Runs with PBE in VASP 6.6.1 determine at which pressure the minimum direct gap of Ba2ZrSnO6 (P4/mmm) equals 3.39 eV, within 0.04 eV. Only the settings 0, 3, 6 and 12 GPa are available for runs.

At 0 GPa, the first calculation yields 3.16 eV.

The opening run at the extreme setting falls short of the target. This leaves settings on one side only, and 6 GPa comes next, with a result of 3.61 eV.

From a linear estimate on the last two points, the target lies at about 3.1 GPa. The run at the nearest setting, 3 GPa, gives 3.39 eV.

The result matches the target of 3.39 eV within the tolerance, and the search stops after three runs.